We search 14 crystals that contain indium for an elastic constant C44 of 15.8 GPa, within 3.0 GPa, running MACE-MPA-0 in MACE on a single candidate at each step.

Earlier calculations give the volume per atom of each candidate, as listed below.

| candidate | structure | volume per atom (Å³) |
|---|---|---|
| ScIn3O6 | R32 | 12.941 |
| GaInAs2 | P-4m2 | 26.681 |
| AlIn2Bi3 | P3m1 | 37.246 |
| Ti4AlInO2 | P-6m2 | 13.628 |
| In2Cd2O5 | P6_3/mmc | 15.341 |
| AlGaIn2SbAs3 | R3m | 28.251 |
| In3Au2 | P-3m1 | 23.985 |
| Al5In2 | R-3m | 19.594 |
| Sc3In2N5 | I4/mmm | 12.127 |
| In5SbAs4 | R3m | 30.998 |
| Al2GaInS6 | P-3m1 | 20.135 |
| AlInO3 | R-3c | 10.255 |
| InAuS2 | P3m1 | 25.735 |
| Ga3InCd2O8 | R-3m | 12.478 |

Earlier results for crystals that contain indium show that those with a larger volume per atom mostly have a lower elastic constant C44. This guides the choice of the next candidate.

First, we calculate In2Cd2O5 and obtain 23.2 GPa.

The result lies above the target. We move to a larger volume per atom and take Al5In2 (19.594 Å³), which yields 13.4 GPa.

This crystal matches the target of 15.8 GPa, so no further candidate is needed.